The Fermi velocity of W (bcc) should reach 8.38 ×10⁵ m/s, within 0.01 ×10⁵ m/s. The pressure needed for this is found by AM05 calculations in Elk 10.4.9. The calculations use structures relaxed with PBEsol. The available settings are limited to 0, 3, 6 and 9 GPa.

A first run at 6 GPa gives 8.30 ×10⁵ m/s.

Since the value is too low and one point gives no direction, 0 GPa is tried next, giving 8.16 ×10⁵ m/s.

A linear estimate from the last two runs gives about 9.4 GPa. The closest setting available is 9 GPa, which yields 8.38 ×10⁵ m/s.

This satisfies the target within tolerance, and the search ends.